The task is to find a crystal with a minimum direct gap of 1.096 eV, within 0.100 eV, among 14 films with (100) faces. The minimum direct gap of each candidate is computed separately with r2SCAN in VASP.

The mean nearest-neighbour distance of each candidate is known from earlier calculations and is listed below.

```
candidate,crystal structure,film,mean nearest-neighbour distance (Å)
Ga2InAs2P(100),Imm2,4.1 Å,2.374
Cd2SeS(100),Pmn2_1,6.4 Å,2.524
In5Sb2As3(100),I-4m2,8.9 Å,2.689
AlGa4Sb5(100),Imm2,6.6 Å,2.653
SiGeO4(100),Cmmm,6.1 Å,1.738
Hf2N2O(100),C2/m,11.1 Å,2.073
Cd5Se4S(100),Immm,3.9 Å,2.568
Al5As3P2(100),I-4m2,7.9 Å,2.374
CaLi2SiO4(100),I-42m,7.6 Å,1.785
Ga2Te5(100),I4/m,7.9 Å,2.647
HfO2(100),P4_2/nmc,7.1 Å,2.004
GaTlSe2(100),I4/mcm,4.0 Å,2.639
HfSiO4(100),P-42_1m,4.5 Å,1.682
AlInP2(100),P-4m2,18.0 Å,2.426
```

Among films with (100) faces, a larger mean nearest-neighbour distance mostly goes with a smaller minimum direct gap, according to earlier results. The search uses this rule.

The first candidate is Cd2SeS(100). Its minimum direct gap comes out as 2.014 eV. The result exceeds the target. We therefore choose In5Sb2As3(100), whose mean nearest-neighbour distance is larger (2.689 Å), and obtain 0.884 eV. Linear estimate from the last two points: a mean nearest-neighbour distance of about 2.658 Å. The closest remaining candidate is AlGa4Sb5(100), at 2.653 Å, which gives 0.462 eV. The rule of thumb fails for AlGa4Sb5(100): its result is further from the target. The mean nearest-neighbour distance does not account for everything, so the search goes on. Since the value is too low, we pick GaTlSe2(100), whose mean nearest-neighbour distance is smaller at 2.639 Å. The calculation gives 1.150 eV. The search therefore ends with this crystal.